This section describes a search for the strain along [001] under uniaxial stress at which the calculated volume per atom of GaIn4P5 (Imm2) equals 25.56 Å³ within 0.02 Å³. All runs used PBE as implemented in CP2K. Runs are available at -1.5, 0, +1.5 and +3 % and at no other settings.

The first run, at 0 %, gives 25.43 Å³. Given that stretching a crystal usually gives it more volume, and that the value found so far is too low, the search continues at +3 %. The result there is 25.69 Å³.

A linear estimate based on the last two points places the target near +1.5 %. We therefore ran at +1.5 %, the closest setting available, and obtained 25.56 Å³. This lies within the tolerance, and the search ends here.